**Setting the density of SiGeN2O (Cm) through the biaxial strain in the (001) plane**

For SiGeN2O (Cm), the aim is to find the biaxial strain in the (001) plane at which the density becomes 3.85 g/cm³, within 0.01 g/cm³. This was done with PBEsol, using VASP. I should say that runs are possible at -1.5, -1, -0.5 and 0 % and at nothing in between.

The first run, at -1 %, gave 3.82 g/cm³. The value so far is too low. Since stretching a crystal usually lowers its density, the next setting belongs on the side that corrects this, so I tried -1.5 %, which gives 3.85 g/cm³. That meets the target within the tolerance, so there was no need to go further. In all, the search used two runs.